Task: among 13 films with (100) faces that contain silicon, find one whose work function is 4.86 eV, within 0.05 eV. Candidates are computed one after another. We use PBE in the unnamed code.

The mean nearest-neighbour distance of every candidate is known from earlier calculations. It is shown below.

| candidate | crystal structure | film | mean nearest-neighbour distance (Å) |
|---|---|---|---|
| LaZnNiSi(100) | Cmmm | 4.2 Å | 2.5103 |
| Ni5Pd5Pt2Si5Ge3(100) | – | 8 Å, Pt at the surface | 2.3392 |
| Zr2TiTaSi4(100) | – | 8 Å, Ta at the surface | 2.5136 |
| Y2AlSi2(100) | Immm | 6.1 Å | 2.6989 |
| LaNiSi(100) | I4_1md | 4.2 Å | 2.4782 |
| Pt2SiGe(100) | – | 8 Å, Ge at the surface | 2.4733 |
| Co2NiSi6(100) | Immm | 5.7 Å | 2.3068 |
| TiCo3Ir3Si3Ge2(100) | – | 14 Å, Ti at the surface | 2.3705 |
| Ni3IrSi2Ge2(100) | I4mm | 6.9 Å | 2.3854 |
| ZrTaIr2Si2(100) | Pmn2_1 | 3.9 Å | 2.5012 |
| Si2Ge3Sn6Pb(100) | C2 | 6.6 Å | 2.7092 |
| NiSi(100) | Pnma | 5.2 Å | 2.2837 |
| NiRuSiSn(100) | Pmn2_1 | 5.5 Å | 2.3582 |

Among films with (100) faces that contain silicon, a larger mean nearest-neighbour distance mostly goes with a smaller work function. Earlier results show this. We use it to pick the next candidate.

We start with Zr2TiTaSi4(100). The result is 3.87 eV. The value is too low. We choose Co2NiSi6(100), whose mean nearest-neighbour distance is smaller, at 2.3068 Å. It returns 4.87 eV. This crystal is the one we were looking for. The search ends.